## The band gap of crystals that contain oxygen: a screening for a target value

Out of 10 crystals that contain oxygen, one is sought whose band gap equals 6.124 eV within 0.200 eV. The band gap is computed candidate by candidate with WC in PySCF. The crystal structures were relaxed beforehand with PBEsol.

The following table gives the known mean atomic mass of each candidate.

```
candidate,structure,mean atomic mass (u)
SiO2,P2_13,20
CuO,rock salt,40
KTi2BiO6,P4/mmm,44
SiGeO4,C222_1,27
KSrCO3F,P-6m2,29
LuAlO3,P3m1,50
KLaSn2O6,P4/mmm,51
SiO2,P4_12_12,20
Si2GeO6,C222,25
BaTeO3,P2_1/m,63
```

Among crystals that contain oxygen, a higher mean atomic mass mostly goes with a smaller value of the band gap, according to earlier results. The search uses this relation. The first candidate is KSrCO3F. Its band gap comes out as 4.416 eV. The target lies above this value. The next crystal should have a lower mean atomic mass, and SiO2 (P4_12_12), at 20 u, is chosen. Its result is 6.225 eV. This crystal meets the target of 6.124 eV within the tolerance. Two runs were needed in total.